For ScAlGa2O6 (R3), the aim is a volume per atom of 10.007 Å³, within 0.040 Å³. The biaxial strain in the (0001) plane is varied, and each setting is calculated with PBE in VASP 6.6.1. Calculations are available only at -3, -1.5, 0, +1.5 and +3 %.

The first setting tried is 0 %. It gives 10.184 Å³. Because stretching a crystal usually gives it more volume, the search can respond to a value that is too high in a definite way. It continues with -1.5 %. That run gives 9.989 Å³.

This meets the target of 10.007 Å³ within the tolerance. Two runs were needed in total. An interpolation between the runs places the exact value of 10.007 Å³ near -1.36 %.